The search seeks, among 12 crystals that contain zirconium, one with a shear modulus of 19.17 GPa to within 4.00 GPa, calculating each candidate in turn with PET-OMat-S in UPET 0.3.1. The table lists the formation energy of each candidate as obtained in earlier calculations.

```
candidate          formation energy (eV/atom)
ZrHf3Ti2N6 (C2/m)                      -1.782
ZrV4N5 (R-3m)                          -1.133
CaZrPt4 (F-43m)                        -0.833
Zr4Ni7Ge6 (Im-3m)                      -0.626
ZrAg (R-3m)                             0.063
Zr5HfN6 (P-6m2)                        -1.769
Zr2NbMo3N6 (P3m1)                      -0.838
ZrTi3Nb2N6 (P3m1)                      -1.482
ZrHf3N4 (Cmmm)                         -1.814
Zr2FeRuSe2 (R3m)                       -0.567
Zr8C3N5 (C2/m)                         -1.525
Zr5HfN6 (C2/m)                         -1.820
```

Candidates are selected according to a trend among crystals that contain zirconium: earlier results show that a higher formation energy mostly goes with a lower shear modulus. Zr2FeRuSe2 is taken first and gives 71.96 GPa. Too high, so the search turns to a higher formation energy, choosing ZrAg (0.063 eV/atom), which gives 17.72 GPa. This crystal meets the criterion, and the search concludes after two runs.